## Matching a required mean nearest-neighbour distance among crystals that contain silicon

Which of 10 crystals that contain silicon reaches a mean nearest-neighbour distance of 2.42 Å, within 0.02 Å? Candidates are calculated one after another with GFN1-xTB in tblite 0.8.0.

Mean atomic mass is already known for each candidate:

```
candidate   structure  mean atomic mass (u)
Si5Sn3           C2/c                    62
Si3Ge2SnC2         Pm                    47
Si4GeSnC2        P3m1                    41
Si4Ge5Pb        I-4m2                    68
SiC              Pmma                    20
Si3Ge8Sn3          Cm                    73
Si5PbC6            Cm                    35
SiGe2            C2/m                    58
Si5Sn           P-3m1                    43
SiGe5Sn2         Ama2                    79
```

Earlier results for crystals that contain silicon mostly pair a higher mean atomic mass with a larger mean nearest-neighbour distance. The next candidate is chosen on that basis.

1. Candidate one, Si4Ge5Pb, yields 2.50 Å.
2. To bring the value down, Si5Sn3 (mean atomic mass 62 u, so lower) is tried: 2.45 Å.
3. Estimating linearly, the target corresponds to a mean atomic mass of about 58 u. SiGe2, at 58 u, is run next and gives 2.46 Å.
4. The rule of thumb fails for SiGe2: its result is further from the target. Factors besides mean atomic mass play a part. Si5Sn follows, chosen for its lower mean atomic mass of 43 u. Result: 2.43 Å.

That meets the target within the tolerance. This crystal is the one sought, and the search ends here.